**Matching a band gap specification within crystals that contain gallium**

To find which of 9 crystals that contain gallium reaches a band gap of 0.50 eV (within 0.10 eV), candidates were run one by one with PBEsol in Quantum ESPRESSO. From earlier calculations, the mean nearest-neighbour distance of each candidate is:

| candidate | structure | mean nearest-neighbour distance (Å) |
|---|---|---|
| Mn3Ga2Fe3 | Amm2 | 2.452 |
| AlGaIn2N4 | P-4m2 | 1.993 |
| LiGaC | half-Heusler | 2.136 |
| Ga4P3N | P-43m | 2.154 |
| AlGa3O6 | R3 | 1.909 |
| GaAl3N4 | P-4m2 | 1.901 |
| YGaCu2O4 | Imm2 | 1.887 |
| Sc2Al4GaBN8 | I-4m2 | 1.839 |
| AlGa5As6 | P31m | 2.450 |

Among crystals that contain gallium, a larger mean nearest-neighbour distance has mostly gone with a smaller band gap in earlier results, and the search uses this as a guide. First up is AlGa3O6, at 3.32 eV. That is too high, so a crystal with a larger mean nearest-neighbour distance is next: AlGa5As6, with a mean nearest-neighbour distance of 2.450 Å. It gives 0.57 eV. Target of 0.50 eV met. This crystal is the one the search was after.